I want to find the biaxial strain in the (0001) plane at which the minimum direct gap of CaSnBi2O6 (R-3) reaches 2.346 eV, within 0.010 eV, using PBE+D3(BJ) calculations in SIESTA 5.4.2. I can only run the calculations at -1.5, -0.75, 0, +0.75 and +1.5 %.

First setting tried: 0 %. Result: 2.402 eV. That is too high, and one run does not tell me which way to go, so I made a second run at +0.75 %. It gives 2.455 eV. The linear estimate from the last two runs is about -0.79 %. I used -0.75 %, the closest setting, and got 2.348 eV. This is within tolerance, so the search ends after three runs.

All runs from this entry, in the order I carried them out, are in the table below.

```json
[
  {"strain (%)": 0, "minimum direct gap (eV)": 2.402},
  {"strain (%)": 0.75, "minimum direct gap (eV)": 2.455},
  {"strain (%)": -0.75, "minimum direct gap (eV)": 2.348}
]
```